Here, 9 crystals that contain gallium are candidates. One of them should have an elastic constant C13 of 23.8 GPa, within 4.0 GPa. The candidates are calculated one by one with PBEsol+D3, using SIESTA 5.4.2. Earlier work provides formation energy for each candidate, as listed in the following table.

```
candidate          formation energy (eV/atom)
Ga2TeSe (P3m1)                         -0.428
AlGaIn2O6 (P-6m2)                      -2.140
GaIn3Se4 (P3m1)                        -0.521
MgGaInO4 (R3m)                         -2.164
Ga2TeSe (R3m)                          -0.424
GaIn3Te4 (P3m1)                        -0.292
GaTlSe2 (I4/mcm)                       -0.601
MgGaInSe4 (R3m)                        -0.688
Ga2TeSe (P-6m2)                        -0.428
```

Among crystals that contain gallium, a higher formation energy has mostly been found together with a lower elastic constant C13. The choice of candidates is guided by this. The search begins with Ga2TeSe (R3m). It gives 17.1 GPa. Too low a value is found. Next comes GaIn3Se4, whose formation energy is lower, at -0.521 eV/atom. The result is 17.8 GPa. This is too low. So a crystal with a lower formation energy is taken next: GaTlSe2, with -0.601 eV/atom. It gives 21.9 GPa. This crystal is accordingly the one looked for, and no further crystals are examined.